Finding the pressure that gives Si3Ge (R3m) a chosen minimum direct gap

Calculations with PBEsol, run in VASP, can tell us at which pressure the minimum direct gap of Si3Ge (R3m) comes to 1.23 eV, within a tolerance of 0.01 eV. It helps to keep in mind that the calculations cover just 0, 1, 2, 3 and 4 GPa, and nothing beyond these settings.

We begin at 0 GPa, which gives 1.08 eV. The first run already used a setting at one end of the available range, and its result came out too low. That leaves only settings on one side to try, so the next run uses 2 GPa. It gives 1.15 eV.

A linear estimate from the last two runs puts the target near 4.3 GPa. The nearest setting we can use is 4 GPa, and it yields 1.23 eV. This is close enough to the target of 1.23 eV, so the search stops after three runs.